The lattice parameter a of NaBiS2 (R-3m) as a function of pressure

At what pressure would the lattice parameter a of NaBiS2 (R-3m) reach 3.979 Å, within 0.004 Å? Calculations with PET-OMat-S+D3(BJ) in UPET were used to find out. Only a fixed set of settings was available for the simulations: 0, 1.5, 3 and 4.5 GPa.

A first calculation at 3 GPa yielded 3.953 Å. The value so far was too low. Since pressure usually shortens the lattice parameters, the next run used 1.5 GPa, which gave 3.981 Å. This result fell within the tolerance, so no further runs were needed. In all, the search took two runs. Interpolated from the runs, the setting for exactly 3.979 Å came out at about 1.61 GPa.